The question was at which biaxial strain in the (0001) plane the density of Si4Ge (R3m) came to 3.07 g/cm³, within 0.01 g/cm³. This was answered by PBEsol calculations in VASP. The runs were limited to -1.5, -0.75, 0, +0.75 and +1.5 %. No other settings were possible.

The series began at 0 %, with a result of 2.99 g/cm³. Since the value was too low and stretching a crystal usually lowers its density, the setting was moved to −0.75 %. That run gave 3.03 g/cm³. From a straight line through the last two points, the target lay at about −1.50 %. At −1.5 %, the nearest available setting, the result was 3.06 g/cm³. That met the target within the tolerance. The search was closed after three runs.